## The band gap of BaClF (P4/nmm) as a function of pressure: work so far

For BaClF (P4/nmm), the task is to tune the pressure until the band gap is 5.893 eV, within 0.007 eV. Each setting is calculated with r2SCAN+D4 in VASP 6.6.1. We can run the calculation at 0, 1.5, 3 and 4.5 GPa, but not at settings between these values.

The search begins at 4.5 GPa, with a result of 5.800 eV. The first run already used the setting at the end of the range, and its value came out too low. Only settings on one side remain, so the next run used 1.5 GPa, which gave 5.897 eV. This result is inside the tolerance, so the search is complete. Between the runs, an interpolation suggests that 5.893 eV would be hit at about 1.62 GPa.